# Tuning the density of Cd2SeSO8 (Amm2) through the biaxial strain in the (001) plane

Using PBE in GPAW, we search for the biaxial strain in the (001) plane at which the density of Cd2SeSO8 (Amm2) equals 4.366 g/cm³ to within 0.007 g/cm³. In answering this, we are restricted to the settings at which a run can be made, namely -1.6, -0.8, 0, +0.8 and +1.6 %.

The search opens with a run at 0 %, which gives 4.439 g/cm³. To correct a value that is too high, we use the fact that stretching a crystal usually lowers its density. It points to +0.8 % as the next setting, for which we find 4.401 g/cm³. A straight line through the last two runs reaches the target at about +1.54 %. The nearest available setting is +1.6 %, which gives 4.363 g/cm³. Since this is within the tolerance of the target, the search ends at this point.

To summarise the procedure, the table lists every run described so far, in the sequence in which it was performed.

| strain (%) | density (g/cm³) |
|---|---|
| 0 | 4.439 |
| 0.8 | 4.401 |
| 1.6 | 4.363 |